Using PET-OMat-S in UPET, we search for the biaxial strain in the (001) plane at which the volume per atom of ZrTiSi2 (Pmn2_1) comes to 16.615 Å³, allowing a deviation of 0.020 Å³. The setting must come from the list -1, -0.5, 0, +0.5 and +1 %, as these are the only values at which a run is possible.

We start the search at 0 %, which gives 16.374 Å³. The value so far is too low. Since stretching a crystal usually gives it more volume, the next run moves to +1 %, which gives 16.618 Å³. The value falls within the tolerance, which concludes the search. To reach exactly 16.615 Å³, interpolation between the runs suggests about +0.988 %.